Which of 12 crystals of space group I4/mmm had a density of 4.43 g/cm³, within 0.30 g/cm³? To find out, we calculated the density of one candidate at a time, using PET-MAD-S 1.6 in UPET 0.3.1.

We already had the mean atomic mass of all candidates, as shown in the table below.

```
candidate,mean atomic mass (u)
Ga2InN3,49
Al3Os2,92
Zr2Ta3C5,79
LaFe2P2,63
ZnBe3Se2S2,39
NbGe2,79
ZrHf3N4,85
Y2Al5In,53
Co3NiSi8,38
ZnCd2N2,64
SrRh2Ge2,88
Sr2Bi,128
```

We used a trend seen in earlier results for crystals of space group I4/mmm: those with a higher mean atomic mass mostly had a higher density. This guided which candidate we picked. The search started with LaFe2P2. The calculation gave 6.48 g/cm³. Too high. We moved to a crystal with a lower mean atomic mass and chose ZnBe3Se2S2, at 39 u. Its result was 4.39 g/cm³. Since this matched the target of 4.43 g/cm³ closely enough, we had found the crystal we wanted.